### Finding the biaxial strain in the (001) plane that gives Ba3PbO (Pm-3m) a set density

Task: find the biaxial strain in the (001) plane at which the density of Ba3PbO (Pm-3m) reaches 6.699 g/cm³ within 0.010 g/cm³, using r2SCAN+D3(BJ) calculations in VASP 6.6.1. Runs are possible only at -2.4, -1.6, -0.8 and 0 %.

First, at -1.6 %, the result is 6.628 g/cm³. The current value is too low. As stretching a crystal usually lowers its density, -2.4 % is the setting to try next. It gives 6.703 g/cm³. This is within the tolerance of the target, so the search ends. Exactly 6.699 g/cm³ would need about -2.357 %, by interpolation between runs.